## A crystal with the wanted minimum direct gap among crystals of space group R3m

We go through 11 crystals of space group R3m one at a time, computing the minimum direct gap with MS2 in GPAW, until one lands within 0.20 eV of 1.79 eV. The structures come from an earlier relaxation with r2SCAN, a different method from the one used here.

We already have the mean atomic mass of each candidate, listed here:

```json
[
  {"candidate": "SiGe3", "mean atomic mass (u)": 61.5},
  {"candidate": "RbClO3", "mean atomic mass (u)": 33.8},
  {"candidate": "CdPbTe2", "mean atomic mass (u)": 143.7},
  {"candidate": "NaCNO", "mean atomic mass (u)": 16.3},
  {"candidate": "AlBN2", "mean atomic mass (u)": 16.5},
  {"candidate": "K4ZnAsP", "mean atomic mass (u)": 46.8},
  {"candidate": "ZnAlAsSe", "mean atomic mass (u)": 61.6},
  {"candidate": "KClO3", "mean atomic mass (u)": 24.5},
  {"candidate": "HfTiPb2O6", "mean atomic mass (u)": 73.7},
  {"candidate": "AlInAsP", "mean atomic mass (u)": 61.9},
  {"candidate": "AlHgAsSe", "mean atomic mass (u)": 95.4}
]
```

Among crystals of space group R3m, a higher mean atomic mass mostly goes with a smaller minimum direct gap, according to earlier results. The search uses this to pick candidates. The calculation for AlBN2, our first pick, gives 4.41 eV. That is too high, so we move to a crystal with a higher mean atomic mass: AlInAsP, at 61.9 u. It gives 1.72 eV. This crystal is the one the search looks for, so it stops here.